# Strain along [11-20] under uniaxial stress needed for a chosen volume per atom in Ti (hcp)

This entry tracks a search for the strain along [11-20] under uniaxial stress that brings the volume per atom of Ti (hcp) to 17.510 Å³, within 0.010 Å³, using PET-OMat-S calculations in UPET. Bear in mind that we can only look at 0, +1.5, +3 and +4.5 %, since those are the settings for which runs can be done here.

The first run, at 0 %, gives 17.329 Å³. The value so far is too low. Since stretching a crystal usually gives it more volume, the next setting to try is +1.5 %, which gives 17.453 Å³. Still short of the target, though in the right direction. A run further along, at +4.5 %, yields 17.564 Å³. A straight line through the last two runs reaches the target at about +3.0 %. The nearest available setting is +3 %, which gives 17.513 Å³. This is within the tolerance of the target, so the search stops here after four runs.